Which of 11 crystals that contain tellurium reaches a density of 4.74 g/cm³, within 0.07 g/cm³, is settled by calculation. With HSE06 in VASP 6.6.1, the candidates are treated one at a time. Before any calculation, we have the mean atomic mass of each candidate, as listed below.

\begin{tabular}{lr}
\hline
candidate & mean atomic mass (u) \\
\hline
Cu2HgSnTe4 (Aem2) & 119.6 \\
GaInTe2 (I4/mcm) & 109.9 \\
LiIn3P2Te2 (P-4m2) & 83.6 \\
Ga2Cu2TeS3 (C2) & 61.3 \\
Zn2AlCuTe4 (I-42m) & 91.5 \\
K3TeF (Pm-3m) & 52.8 \\
AlAgTe2 (I-42d) & 97.5 \\
HgPbTe2 (P-4m2) & 165.7 \\
InCdAsTe (R3m) & 107.4 \\
Ga2Te2Se (Cc) & 94.7 \\
Ag2HgSnTe3S (Cc) & 118.7 \\
\hline
\end{tabular}

Earlier results for crystals that contain tellurium show that those with a higher mean atomic mass mostly have a higher density. This guides the choice of the next candidate.

For Ga2Te2Se, the first candidate, the calculation gives a density of 5.23 g/cm³.

Since the value is too high, the next candidate is LiIn3P2Te2, with a lower mean atomic mass of 83.6 u. Its result is 4.79 g/cm³.

With this, the crystal that matches the target of 4.74 g/cm³ has been found.